Which of 10 crystals that contain iron comes to a Debye temperature of 381 K, within 8 K, was determined through successive MACE-MPA-0 calculations in MACE, one candidate per run.

Earlier calculations give the volume per atom for each candidate, as shown below.

| candidate | volume per atom (Å³) |
|---|---|
| AlFeCo2 (Heusler) | 11.697 |
| FeNiPdIr (Pmmm) | 13.401 |
| MnFe2Pt (P-6m2) | 12.716 |
| Fe3Pt2 (C2/m) | 13.795 |
| Fe3Ni8Rh (C2/m) | 11.534 |
| Fe2CoNi4Pd (P4/mmm) | 11.851 |
| MnFe2Co3Ni6 (Pmm2) | 11.265 |
| Fe2Ni3Pt (P4/mmm) | 12.244 |
| Fe9CoPd2 (P4/mmm) | 12.571 |
| Fe5Co2NiPt2 (P2/m) | 12.679 |

Earlier results for crystals that contain iron show that those with a larger volume per atom mostly have a lower Debye temperature, and this trend guided the choice. The first candidate is AlFeCo2, whose Debye temperature comes out as 549 K. The result lies above the target, and the search moves to a larger volume per atom. For Fe3Pt2 (13.795 Å³) the calculation yields 286 K. The result lies below the target, and the search moves to a smaller volume per atom. For MnFe2Pt (12.716 Å³) the calculation yields 296 K. Since the value falls short of the target, the next candidate is Fe2CoNi4Pd, whose volume per atom is smaller at 11.851 Å³. Its result is 463 K. From the last two results, a linear estimate points to a volume per atom of about 12.276 Å³. Among the crystals not yet calculated, Fe2Ni3Pt lies nearest, at 12.244 Å³, and gives 388 K. This crystal is therefore the one that was sought, and the search ended there.